The aim of this search is to find the strain along [001] under uniaxial stress at which the transverse strain of HfTiSi2Ge2 (C2) reaches -0.30 %, within 0.03 %. Each run is a PBE calculation in VASP. No run can be made at settings other than -1.6, -0.8, +0.8 and +1.6 %.

A first run is made at -0.8 %. It gives 0.17 %. So far the value is too high. It is known that a crystal that is stretched in one direction usually shrinks across it, and this points to +0.8 % as the next setting. The run there returns -0.16 %. A straight line through the last two runs reaches the target at about +1.48 %. The nearest available setting is +1.6 %, which gives -0.31 %. This value matches -0.30 % within the tolerance, which ends the search.